Matching a desired density within a set of crystals of space group R-3m

The question here is which of 15 crystals of space group R-3m has a density of 6.04 g/cm³, within 0.20 g/cm³. The density is calculated one candidate at a time with MACE-MPA-0 in MACE 0.3.16.

The mean atomic mass of each candidate is already known and is listed in the following table.

```
candidate   mean atomic mass (u)
YSc2InN4                      44
Ba3Nb2O8                      56
ZnSnN2                        53
CoMoSi4                       45
CuRhO2                        50
Fe5Pd3Pt2                     99
HgSn3S4                       86
YInN2                         58
CoRu3                         91
CrAl2B6                       19
Mn2GaCo4Ge                    61
CoRuSi4                       45
BaZrN2                        64
Eu2ZnAl3                      75
RbPt2S3                       95
```

In earlier results for crystals of space group R-3m, crystals with a higher mean atomic mass were mostly found to have a higher density. This is taken into account when selecting the next candidate.

The search begins with RbPt2S3. Its calculated density is 6.25 g/cm³.

That is above the target, so we choose HgSn3S4, whose mean atomic mass of 86 u is lower. It gives 5.93 g/cm³.

Since this is within the tolerance of the target, no further crystals need to be examined.